### Finding a target effective electron mass within sheets that contain selenium

Which of 10 sheets that contain selenium has an effective electron mass of 0.13 mₑ, within 0.02 mₑ? I calculate the effective electron mass with LDA in PySCF, one candidate at a time. Before these calculations, the structures were relaxed with PBE+D3(BJ). For each candidate, the band gap is available from earlier calculations:

| candidate | form | band gap (eV) |
|---|---|---|
| Bi2Sb2Te5Se | 2 layers | 0.4 |
| As2Se3 | single layer | 0.7 |
| WMoSe4 | 2 layers | 1.1 |
| GeSn3Se8 | single layer | 0.3 |
| Sn3Se4S2 | single layer | 0.8 |
| AuAsP2Se7 | single layer | 0.5 |
| GaInSe3 | single layer | 0.3 |
| Sn2SeS3 | 3 layers | 1.0 |
| BiSb3Te4Se2 | single layer | 0.7 |
| MoSe2 | 2 layers | 1.1 |

Among sheets that contain selenium, those with a larger band gap have mostly shown a larger effective electron mass in earlier results. I relied on this when selecting candidates.

The first candidate is WMoSe4, with an effective electron mass of 0.62 mₑ.

That is too high, so I take a crystal with a smaller band gap next: GaInSe3, with 0.3 eV. It gives 0.14 mₑ.

So this crystal is the one I was looking for, found after two runs.